# Mean nearest-neighbour distance of NbN (I4_1md) as a function of thickness of a film with (110) faces

At what thickness of a film with (110) faces does NbN (I4_1md) have a mean nearest-neighbour distance of 2.120 Å, within 0.003 Å? Calculations with PBE in VASP 6.6.1 answer this. Calculations are available only at the following settings: 4.1, 5.1, 6.2 and 7.2 Å.

The first run, at 6.2 Å, gives 2.134 Å. This is too high. A single run does not show which way to go, so a second run is made at 5.1 Å. It gives 2.122 Å. That result meets the target of 2.120 Å within the tolerance, so no further runs are needed.